Searching among crystals that contain copper for a target density

The task is to find, among 14 crystals that contain copper, a crystal whose density is 1.87 g/cm³, within 0.10 g/cm³. Each candidate is calculated in turn with r2SCAN+D4 as implemented in the unnamed plane-wave code. For all candidates, the mean atomic mass is known in advance, as given in the following table.

\begin{tabular}{lrr}
\hline
candidate & structure & mean atomic mass (u) \\
\hline
Cu2O & Pn-3m & 47.70 \\
CuBr & zinc blende & 71.72 \\
Cu3AsSe2S2 & Cmm2 & 60.95 \\
Cu3AsSe3S & R3m & 66.82 \\
CuAgAs2Te2 & Pmn2\_1 & 96.08 \\
InCuSe2 & I-42d & 84.08 \\
BaSrCu2S2F2 & P4mm & 56.77 \\
LaCuO2 & R-3m & 58.61 \\
GaCuSiO4 & Cc & 32.19 \\
CuSi2P3 & Imm2 & 35.44 \\
CuBC4N4 & P-43m & 17.84 \\
CuAgAs2S2 & Pmn2\_1 & 64.23 \\
MgCu2SiS4 & Pmn2\_1 & 38.47 \\
Cu8SeSO2 & F-43m & 54.28 \\
\hline
\end{tabular}

For crystals that contain copper, earlier results indicate that the density is mostly higher when the mean atomic mass is higher. The search makes use of this. The first candidate is CuAgAs2Te2, with a density of 6.04 g/cm³. This is too high, so a crystal with a lower mean atomic mass comes next: CuBC4N4, whose mean atomic mass is 17.84 u. It gives 1.91 g/cm³. The result for CuBC4N4, 1.91 g/cm³, is within the tolerance, which completes the search after two runs.